My question here is which of 12 crystals of space group Cmm2 that contain oxygen reaches a Debye temperature of 510 K, with a tolerance of 4 K. I answered it by calculating candidates one after another with PET-OMat-S in UPET. The table below gives the mean atomic mass of every candidate, which was known before the search began.

| candidate | mean atomic mass (u) |
|---|---|
| TaIr2RuO8 | 66.20 |
| TiIr2WO8 | 62.01 |
| NbVIr2O8 | 54.69 |
| Hf2SiGeO8 | 48.81 |
| Hf2NbVO8 | 52.40 |
| W2SiGeO8 | 49.70 |
| TiTa2NbO8 | 52.56 |
| ZrHfTaNbO8 | 55.96 |
| Hf2NbFeO8 | 52.81 |
| IrRuW2O8 | 65.75 |
| VIr2RuO8 | 55.37 |
| TaNb2VO8 | 45.47 |

Earlier results for crystals of space group Cmm2 that contain oxygen show that those with a higher mean atomic mass mostly have a lower Debye temperature. I use this to guide the choice of the next candidate. For ZrHfTaNbO8, the first candidate, I obtain 465 K. This is too low, so I turned to a crystal with a lower mean atomic mass: W2SiGeO8, whose mean atomic mass is 49.70 u. It gives 567 K. On a linear estimate, the target corresponds to a mean atomic mass of about 53.20 u. Among the candidates not yet tried, Hf2NbFeO8 is closest with 52.81 u. Its result is 513 K. That matches the target of 510 K, and the search among the crystals is complete.